At which biaxial strain in the (001) plane does the minimum direct gap of AlN (rock salt) reach 8.53 eV, within 0.01 eV? Calculations with HISS in the unnamed code are used to answer this. For the structures themselves, a prior relaxation with r2SCAN was used. Calculations are available at -3.6, -2.4, -1.2 and 0 % and at no other settings.

We begin at -2.4 %, where the calculation yields 8.60 eV. Too high as it stands, the result leaves open which direction to take, so a second calculation follows at 0 %. It yields 8.42 eV. According to a straight line through the two most recent results, the target lies at about -1.5 %. Since the nearest setting available is -1.2 %, the next run is made there and gives 8.52 eV. The search ends here. At -1.2 % the value is 8.52 eV, close enough to 8.53 eV, and three runs were made in all.